Finding a wanted minimum direct gap among crystals of four elements

This search asks which of 11 crystals of four elements has a minimum direct gap of 4.59 eV to within 0.10 eV. Candidates are calculated one by one with LDA, using GPAW. The structures used here come from an earlier relaxation with PBE.

Below, each candidate is shown with its mean atomic mass, which is known beforehand.

\begin{tabular}{lr}
\hline
candidate & mean atomic mass (u) \\
\hline
Hf2TiSiO8 (Cmm2) & 46.7 \\
PbSbAsO6 (P312) & 55.5 \\
Li2NbOF5 (P3\_1) & 24.2 \\
Na2Ta2S3O3 (R3) & 55.2 \\
LaLuMgO4 (I4mm) & 57.5 \\
Al4Sb2AsP (P-42m) & 57.2 \\
Ba2TaBiO6 (R-3) & 76.1 \\
Li2AlGaO4 (C2/m) & 21.8 \\
MgSi2SnO7 (C2) & 28.3 \\
BaTi2PbO6 (Pmm2) & 53.6 \\
La2LuAlO6 (P3m1) & 57.6 \\
\hline
\end{tabular}

For crystals of four elements, earlier results suggest that as the mean atomic mass rises, the minimum direct gap tends to fall. That helps in choosing which candidate to try. Our first choice is BaTi2PbO6, with a result of 2.58 eV. The result is below the target. Next is Li2AlGaO4, with a lower mean atomic mass of 21.8 u, which gives 4.65 eV. This crystal is the one we were looking for.